Among 12 crystals of three elements, one with a mean nearest-neighbour distance of 2.165 Å (tolerance 0.040 Å) is sought. The mean nearest-neighbour distance is calculated candidate by candidate using PET-MAD-S 1.6 in UPET 0.3.1. The table below gives the known mean atomic mass of every candidate.

```
candidate,structure,mean atomic mass (u)
GaIn3N4,R-3m,59
LaPd2Si2,I4/mmm,82
Hf2TiN3,I4/mmm,74
Nb2WMo,Cmm2,116
Sc2Hf2Al3,P6/mmm,75
HgPbTe2,P4/mmm,166
Hg4TeS3,Cm,128
Ag9AuBi2,Cmmm,132
LiZnC12,P6/mmm,15
Sc3HfN4,Pm-3m,46
Mo3Si5C8,P3m1,33
Ta3V2C5,Immm,70
```

In earlier results for crystals of three elements, those with a higher mean atomic mass have mostly had a larger mean nearest-neighbour distance. This trend, which holds for crystals of three elements, is used to guide the choice.

1. HgPbTe2 is tried first and gives 3.162 Å.
2. The value is above the target. The next candidate has a lower mean atomic mass: Ta3V2C5, at 70 u, which gives 2.157 Å.

This crystal is therefore the one that was looked for, and no further candidates need checking.